### Selecting crystals that contain tin by shear modulus

Which of 11 crystals that contain tin has a shear modulus of 53.4 GPa, within 3.0 GPa? The shear modulus is calculated with optB88-vdW in CP2K 2026.2, one candidate at a time. Values of volume per atom from earlier calculations are available for all candidates and are shown in the following table.

| candidate | volume per atom (Å³) |
|---|---|
| SnPbO3 (cubic perovskite) | 14.2 |
| TiPdSn (half-Heusler) | 20.3 |
| HfSnSe4 (P-3m1) | 26.5 |
| WSnSe2S2 (P3m1) | 22.7 |
| CsSnICl2 (P4/mmm) | 40.2 |
| HfPdSn (half-Heusler) | 21.7 |
| SiSn (zinc blende) | 28.4 |
| AuSnAs (C2) | 26.3 |
| SnSe2 (CdI2 type) | 27.3 |
| SnC (zinc blende) | 16.8 |
| ZrPdSn (half-Heusler) | 22.1 |

Among crystals that contain tin, a larger volume per atom has mostly gone with a lower shear modulus in earlier results, and the search uses this as a guide.

The first candidate is SnPbO3, with a shear modulus of 80.8 GPa.

To bring the value down, HfPdSn is chosen for its larger volume per atom of 21.7 Å³. It yields 54.7 GPa.

With this result the crystal in question is found, after two runs.